Calculations with MS2 in GPAW are used to identify which of 8 crystals with the zinc-blende structure reaches a Fermi velocity of 4.68 ×10⁵ m/s, within 0.20 ×10⁵ m/s, by taking the candidates one at a time.

Earlier calculations give the mean nearest-neighbour distance of each candidate, and these values are listed in the table below.

| candidate | mean nearest-neighbour distance (Å) |
|---|---|
| GePb | 2.72 |
| AgS | 2.45 |
| TaC | 2.08 |
| LiO | 1.92 |
| AgTe | 2.68 |
| PdTe | 2.57 |
| NbGe | 2.51 |
| AgSe | 2.54 |

Since earlier results for crystals with the zinc-blende structure show that a larger mean nearest-neighbour distance mostly goes with a higher Fermi velocity, the mean nearest-neighbour distance of each candidate serves as a guide in choosing which one to try.

Taking GePb first, we obtain 8.16 ×10⁵ m/s.

Since the value lies above the target, we turn to a crystal with a smaller mean nearest-neighbour distance, namely AgS with 2.45 Å, and obtain 4.75 ×10⁵ m/s.

AgS meets the target with 4.75 ×10⁵ m/s, after two runs in all.